The aim was to find the strain along [010] under uniaxial stress for which the volume per atom of BaSrZrTiO6 (Pmmm) equals 13.66 Å³ to within 0.01 Å³. To this end, PBE calculations were run with VASP 6.6.1. Calculations can be performed only at the following settings: -2.4, -1.6, -0.8 and 0 %.

At -1.6 %, a value of 13.61 Å³ was obtained in the first run.

A value that is too low has been obtained up to this point. Since stretching a crystal usually gives it more volume, the setting -0.8 % is selected next, and the result is 13.66 Å³.

This lies within the tolerance, and the search is ended.